Here we look for a biaxial strain in the (100) plane that brings the mean nearest-neighbour distance of CuAu2Sn3 (C2/m) to 2.677 Å. The tolerance is 0.002 Å. The runs use r2SCAN in VASP. Pick from -3.6, -2.4, -1.2 and 0 %. Those are the only settings we can run.

The first run, at 0 %, gives 2.703 Å. The last value was too high. Since stretching a crystal usually moves its atoms apart, the right move is toward −2.4 %. The result there is 2.677 Å. This is close enough to the target of 2.677 Å, and we stop after two runs.